Task: among 12 films with (10-10) faces, find one whose surface energy is 3.031 J/m², within 0.100 J/m². The surface energy comes from PET-MAD-S 1.6 calculations in UPET 0.3.1, done one at a time. Previous calculations provide the mean nearest-neighbour distance for all candidates:

\begin{tabular}{lrrr}
\hline
candidate & crystal structure & film & mean nearest-neighbour distance (Å) \\
\hline
Sc2VN3(10-10) & P-3m1 & 5.3 Å & 1.99 \\
TaN(10-10) & P-62m & 6.0 Å & 1.96 \\
Ca3Ag3AsP2(10-10) & P-62m & 18.1 Å & 2.74 \\
In3Pd2(10-10) & P-3m1 & 12.0 Å & 2.70 \\
Ti3CN2(10-10) & P-3m1 & 10.4 Å & 2.02 \\
CuCl(10-10) & wurtzite & 9.9 Å & 2.26 \\
HfGaNi(10-10) & P-62m & 5.9 Å & 2.53 \\
GaN(10-10) & wurtzite & 8.3 Å & 1.87 \\
Ba3BiN(10-10) & P6\_3/mmc & 20.2 Å & 2.89 \\
Al3Pt2(10-10) & P-3m1 & 3.6 Å & 2.45 \\
TaNbC2(10-10) & R-3m & 3.6 Å & 2.10 \\
ZrHf(10-10) & R-3m & 3.7 Å & 2.97 \\
\hline
\end{tabular}

Earlier results for films with (10-10) faces show that those with a larger mean nearest-neighbour distance mostly have a lower surface energy. This guides the choice of the next candidate. The search starts with In3Pd2(10-10), which gives 1.233 J/m². Too low. The search moves to a smaller mean nearest-neighbour distance and takes TaNbC2(10-10) (2.10 Å). Its result is 3.023 J/m². This crystal meets the target, which ends the search after two runs.